**Matching a wanted mean nearest-neighbour distance within crystals of space group P4/mmm**

Among 15 crystals of space group P4/mmm, the workflow searches for one with a mean nearest-neighbour distance of 2.7028 Å within 0.0400 Å. The mean nearest-neighbour distance is obtained from PBEsol calculations in GPAW 26.7.0, one candidate at a time. The candidates are listed below together with their mean atomic mass, which does not need to be calculated.

```
candidate     mean atomic mass (u)
Ba2TaVO6                      60.3
NaP                           27.0
TiAlRh2                       70.2
ZrCo2PbO6                     51.2
Ge2TeSe                       88.0
NiAg2Rh                       94.3
TiAl2Rh                       51.2
Pb2TeS                       143.5
BaTiAl2O6                     33.5
Sn2Pb2TeSe2S                 121.2
GaCuSeS                       61.1
Cs2LiGaCl6                    55.5
CsPbI2Br                     134.8
La2TiFeO6                     47.8
RhIr                         147.6
```

For crystals of space group P4/mmm, earlier results indicate that the mean nearest-neighbour distance is mostly larger where the mean atomic mass is higher. The search uses this to decide which candidate to try.

The first calculation is for Ba2TaVO6. Its mean nearest-neighbour distance comes out as 2.1496 Å.

The result is below the target. The search therefore moves to a crystal with a higher mean atomic mass, Sn2Pb2TeSe2S (121.2 u), which gives 2.9553 Å.

The last two results, joined by a straight line, meet the target at a mean atomic mass of about 102.1 u. Of the remaining crystals, NiAg2Rh (94.3 u) is closest. It gives 2.6708 Å.

This crystal is the one that was looked for, so the search ends here.